Using revPBE in VASP, I look for the volume per atom at which the pressure of C (fcc) equals 11.4 GPa, within 2.0 GPa. For this exercise, runs are possible at 6.846, 7.143, 7.739, 8.036 and 8.334 Å³ only.

The first calculation is at 8.036 Å³. It gives -9.7 GPa. The value so far is too low. Since a smaller volume means a higher pressure, I know which side to search on, and I try 7.143 Å³ next. It gives 6.4 GPa. I fit a straight line to the last two runs and read off about 6.87 Å³. The run at 6.846 Å³, the nearest available setting, gives 14.2 GPa. Neither 6.846 Å³ nor 7.143 Å³ gives a result within the tolerance, although they are neighbours and 11.4 GPa lies between their results. There is no setting in between to try. The closest is 6.846 Å³, at 14.2 GPa, and a straight line between the two results suggests about 6.95 Å³.

All runs from this section appear in the table below, in the same order as I made them.

| volume per atom (Å³) | pressure (GPa) |
|---|---|
| 8.036 | -9.7 |
| 7.143 | 6.4 |
| 6.846 | 14.2 |